# Search for the biaxial strain in the (010) plane that gives Ga2B3N5 (Cm) a target minimum direct gap

The question is at which biaxial strain in the (010) plane the minimum direct gap of Ga2B3N5 (Cm) reaches 3.611 eV, within 0.020 eV. Calculations with PBEsol in Quantum ESPRESSO 7.5 answer it. The set of accessible settings is limited to -1.5, -0.75, 0, +0.75 and +1.5 %.

A first run at -0.75 % gives 3.687 eV.

This is above the target. A second point is needed to see the trend. It is taken at 0 % and gives 3.621 eV.

The condition is fulfilled. No further runs are needed.